## Determination of the strain along [0001] under uniaxial stress at which W5Mo2N7 (P-6m2) attains a specified uniaxial stress

Calculations with PET-OMat-S, carried out in UPET, were used to determine the strain along [0001] under uniaxial stress at which the uniaxial stress of W5Mo2N7 (P-6m2) equals -3.029 GPa within 0.800 GPa. Calculations are available only at the following settings: -2, -1, +1 and +2 %.

Starting at +1 %, the value obtained is 4.355 GPa. As more stretching needs more tensile stress, and the value obtained so far was too high, the search continued with -2 %. The result was -7.157 GPa. A linear estimate from the last two results places the target near -0.9 %. The closest setting, -1 %, gives -3.343 GPa. The search therefore ends, having required three runs in total.